The pressure at which Al2GaInN4 (P-6m2) reaches a target mean nearest-neighbour distance

The aim is to find the pressure at which the mean nearest-neighbour distance of Al2GaInN4 (P-6m2) reaches 1.971 Å, to within 0.001 Å. This is determined from calculations with r2SCAN+D3(BJ)-ATM+SOC in the unnamed code. Results can only be obtained for 0, 2, 4, 6 and 8 GPa.

The initial calculation, at 0 GPa, returns 1.991 Å.

At this stage the result is too high. It is known that pressure usually brings the atoms closer together, so the search moved to 4 GPa, which gave 1.981 Å.

The last two runs, joined by a straight line, reach the target at approximately 8.0 GPa. The next run is therefore at 8 GPa, which gives 1.972 Å.

That is close enough to the target of 1.971 Å, and the search stops after three runs.